The task is to find, among 14 crystals of space group P3m1, one whose maximum zone-centre phonon frequency without LO shift is 243 cm⁻¹ within 20 cm⁻¹. Calculations use MACE-MPA-0 in MACE, one crystal at a time.

Candidates and their bulk modulus, known from earlier calculations:

| candidate | bulk modulus (GPa) |
|---|---|
| AlNiRh | 167.55 |
| CuAgIrRu | 169.19 |
| CoNiPt | 216.30 |
| TiNbW3N5 | 408.82 |
| NbSiN2 | 231.33 |
| Ti2TaSiC2 | 212.22 |
| AlGa4InN6 | 154.98 |
| AuPd3SnBi | 94.62 |
| MnFeNi9Pt | 206.01 |
| MnWAsP | 171.13 |
| Cd5HgTe6 | 33.18 |
| ZrHfCrN3 | 231.37 |
| In2CS | 41.53 |
| Co5CuAg6 | 114.50 |

Earlier results show a pattern for crystals of space group P3m1. Those with a higher bulk modulus mostly also have a higher maximum zone-centre phonon frequency without LO shift, which guides the next pick.

The search starts with AlNiRh, which gives 339 cm⁻¹. That is too high, so a crystal with a lower bulk modulus is next: Co5CuAg6, at 114.50 GPa. It gives 224 cm⁻¹. The match to 243 cm⁻¹ identifies this crystal as the one sought. Two runs were made in all.